The question here is which biaxial strain in the (0001) plane gives LaCoO3 (R-3c) an in-plane stress of -1.811 GPa, within 0.400 GPa. It is answered by a series of r2SCAN calculations in VASP. Calculations are available only at the settings -1, -0.5, +0.5 and +1 %.

The initial run is made at +0.5 % and gives 1.825 GPa. The value so far is too high. Since more stretching needs more tensile stress, the next run used -1 %, which gave -3.783 GPa. The last two results, joined by a straight line, point to about -0.47 %. Since the nearest available setting is -0.5 %, the next run is made there. It gives -1.863 GPa. This meets the target of -1.811 GPa within the tolerance, and the search concludes after three runs.